Search over share of Hf replaced by Ta for the elastic constant C12 of HfB2 (P6/mmm)

Task: find the share of Hf replaced by Ta at which the elastic constant C12 of HfB2 (P6/mmm) reaches 77.73 GPa, within 4.00 GPa. Calculations with PBEsol in VASP 6.6.1. Runs are available only at 0, 25, 75 and 100 %.

First run at 75 % gives 127.92 GPa.

High by more than the tolerance. Second point at 25 %: 85.17 GPa.

Still short of the target. Further on at 0 % gives 65.25 GPa.

Search ends without a match. The target, 77.73 GPa, falls between the results for the adjacent settings 0 % and 25 %, and both miss the tolerance. 25 % comes closest with 85.17 GPa. A straight line between them crosses the target near 16 %.

Table of runs, in the sequence in which they were carried out:

| share replaced (%) | C12 (GPa) |
|---|---|
| 75 | 127.92 |
| 25 | 85.17 |
| 0 | 65.25 |